Finding the biaxial strain in the (0001) plane at which LuAlO3 (R3m) reaches a set mean nearest-neighbour distance

This search varies the biaxial strain in the (0001) plane for LuAlO3 (R3m). The target mean nearest-neighbour distance is 1.9428 Å, within 0.0004 Å. Each run is a calculation with PET-OMat-S in UPET. Runs are possible only at -3, -2, -1 and 0 %.

The search starts at 0 %. The result is 1.9346 Å.

Run 1 was at an end of the available range. The value was too low. The search continues on the one remaining side. Setting −2 % gives 1.9398 Å.

A linear estimate from the last two runs gives about −3.2 %. The run is made at −3 %, the nearest setting. Result: 1.9427 Å.

The target 1.9428 Å is met within the tolerance. The search ends here.